I used PBEsol in VASP to find which of 10 crystals that contain silicon reaches a volume per atom of 13.6 Å³. The tolerance was 0.4 Å³, and each run covered one candidate. Below is the mean atomic mass of each candidate, known before the search.

\begin{tabular}{lrr}
\hline
candidate & structure & mean atomic mass (u) \\
\hline
SiGe2Sn & Fmm2 & 73.0 \\
HfPtSi2 & Pmc2\_1 & 107.4 \\
SiGeO4 & I4\_1md & 27.5 \\
TaNbW2Si8 & P-1 & 72.2 \\
TiNbSi4 & Pmma & 42.2 \\
SiSn3O8 & P3 & 42.7 \\
Zr2TaWSi4 & Pmmm & 82.4 \\
MoSiC2 & P-4m2 & 37.0 \\
NbSi2C3 & I-4m2 & 30.9 \\
TiSiCO6 & P2 & 20.4 \\
\hline
\end{tabular}

Among crystals that contain silicon, a higher mean atomic mass mostly goes with a larger volume per atom. That is what earlier results show. It guided my choice here.

I started with SiGe2Sn, which gives 26.2 Å³. Too high, so I picked TiSiCO6, whose mean atomic mass is lower at 20.4 u. Its result is 13.4 Å³. This is the one. The search among the crystals stops here.